Searching crystals of space group R-3m for a wanted minimum direct gap

The aim is to find, among 12 crystals of space group R-3m, a crystal whose minimum direct gap is 2.988 eV within 0.090 eV. We calculate one candidate after another, using r2SCAN in VASP. Before these calculations, the structures were relaxed with a different method, PBE. The table below lists the known mean atomic mass of each candidate.

```
candidate  mean atomic mass (u)
Pb5TeS4                  129.18
Ba2TeO                   104.56
LuTlTe2                  158.64
Y2ScInN4                  49.20
SiGe5N8                   35.95
Zr3PtS8                   60.44
Ge2TeSe                   87.96
Si5GeN8                   23.22
Li4AgF5                   23.06
Sc6InN7                   34.47
Li7AgO4                   18.37
K2HCl                     28.66
```

Within crystals of space group R-3m, earlier results show the mean atomic masses and minimum direct gaps mostly moving in opposite directions, with a higher mean atomic mass usually meaning a smaller minimum direct gap. This is what guides our choice.

Starting with Si5GeN8, we get 2.872 eV. The result is below the target, so we pick a crystal with a lower mean atomic mass. Li7AgO4, at 18.37 u, gives 3.034 eV. The value agrees with the target within the tolerance, and the search is complete after two runs.